Our goal here: a band gap of 2.069 eV for LiO (P6_3/mmc), within 0.004 eV, by choosing the right pressure. All runs are done with PBE in VASP 6.6.1. You can pick from 0, 1.5, 3, 4.5 and 6 GPa, and no other settings are possible for the runs.

The first setting is 0 GPa, which gives 2.044 eV.

The first run used the setting at one end of the range, and its result was too low. That leaves only the settings on one side, so the next run uses 3 GPa, which gives 2.091 eV.

Fitting a straight line to the last two points gives about 1.6 GPa. The closest setting we can use is 1.5 GPa, with a result of 2.069 eV.

The result lies within the tolerance, which completes the search.

For reference, here are all of the runs in the order they were carried out.

```
pressure (GPa)  band gap (eV)
0                       2.044
3                       2.091
1.5                     2.069
```